The biaxial strain in the (0001) plane at which AlRuBi2O6 (R-3) reaches a target density

Which biaxial strain in the (0001) plane yields a density of 9.07 g/cm³ (within 0.01 g/cm³) for AlRuBi2O6 (R-3)? We answer with r2SCAN calculations in VASP. Only 0, +0.5, +1 and +1.5 % are available as settings for the runs.

At 0 %, the first calculation yields 9.13 g/cm³. The current result is too high. We use the fact that stretching a crystal usually lowers its density and choose +0.5 % as the next setting. This run gives 9.07 g/cm³. With this run the target 9.07 g/cm³ is met within the tolerance. The search is complete after two runs.